The question is: what biaxial strain in the (0001) plane brings the density of GeSb2S4 (R3m) to 4.58 g/cm³, to within 0.01 g/cm³? The calculations use rev-vdW-DF2 in VASP. Only the following settings can be used in a run: -1.5, -0.75, 0, +0.75 and +1.5 %.

At 0 %, the first run gives 4.54 g/cm³. The next run uses -0.75 % and gives 4.57 g/cm³. This choice follows from two facts: the value so far is too low, and stretching a crystal usually lowers its density. The value is close enough to the target of 4.58 g/cm³, so no further run is needed.